**Searching crystals of space group I-4 for a given effective hole mass**

Problem: find a crystal among 8 crystals of space group I-4 with an effective hole mass of 0.86 mₑ, within 0.01 mₑ. Method: calculate the effective hole mass with PBE+D3(BJ) in GPAW 26.7.0, candidate by candidate. The structures used here come from an earlier relaxation with PBEsol.

We begin from earlier calculations, which give the following minimum direct gap for the candidates.

```
candidate,minimum direct gap (eV)
GaCu2BS4,1.8
AlGaCu2S4,1.3
Ga2CdSe4,1.5
Ga2HgS4,1.8
ZnGa2Se4,1.6
GeSnSe4,1.2
GaInCu2S4,0.5
Ga2HgSe4,1.1
```

For crystals of space group I-4, earlier results show that minimum direct gap and effective hole mass mostly rise together: a larger minimum direct gap usually means a larger effective hole mass. The choice follows from this.

The search starts with GaInCu2S4, which gives 0.25 mₑ. Too low. A larger minimum direct gap should help, so the next candidate is GaCu2BS4, with a minimum direct gap of 1.8 eV. It gives 0.87 mₑ. This is the crystal we were looking for, so the search ends here.